# Setting the volume per atom of CdZnS2 (P3m1) by biaxial strain in the (0001) plane

This memo tracks a search on CdZnS2 (P3m1). The biaxial strain in the (0001) plane is varied until the volume per atom is 21.20 Å³ within 0.05 Å³. All runs use LDA in SIESTA 5.4.2. The run grid is fixed at -2, -1, 0, +1 and +2 %. Points between these settings cannot be run.

The first run is at 0 %. It gives 21.44 Å³.
It is known that stretching a crystal usually gives it more volume. The value is too high, so -2 % is the next setting. It gives 20.93 Å³.
The last two points, joined by a straight line, hit the target near -0.9 %. Next run: -1 %. Result: 21.19 Å³.
This is within the tolerance. The search ends after three runs.